Which of these 10 crystals of the CsCl type has a lattice parameter a of 3.484 Å, to within 0.030 Å? We work through them one at a time with SCAN in VASP. The table below lists the mean atomic mass of each candidate, which is already known.

```
candidate  mean atomic mass (u)
AlCu                       45.3
ZrPd                       98.8
SnSb                      120.2
AgBr                       93.9
AlRh                       64.9
TiNb                       70.4
AgPt                      151.5
InBi                      161.9
AlIn                       70.9
GaPb                      138.5
```

To pick candidates we lean on earlier results for crystals of the CsCl type: those with a higher mean atomic mass mostly have a larger lattice parameter a.

First up is SnSb, with a result of 3.773 Å. To bring the value down we choose a lower mean atomic mass: AgBr has 93.9 u and gives 3.552 Å. Above target, so we go to AlIn, whose mean atomic mass is lower at 70.9 u. Result: 3.484 Å. That is close enough to 3.484 Å, and this crystal is the one we were after.